Setting the volume per atom of Si2Pb (C2/m) by biaxial strain in the (001) plane

The aim is to find the biaxial strain in the (001) plane at which Si2Pb (C2/m) has a volume per atom of 26.611 Å³ to within 0.050 Å³, using PET-OMat-S in UPET. The settings open to us are limited to -1.6, -0.8, 0, +0.8 and +1.6 %.

Starting at 0 %, we obtain 26.377 Å³. So far the result is too low, and stretching a crystal usually gives it more volume. That points to +1.6 %, which gives 26.869 Å³.

From the last two runs, a linear estimate gives roughly +0.76 %. The run at +0.8 %, the closest available, yields 26.620 Å³. Close enough to 26.611 Å³, so the search is complete.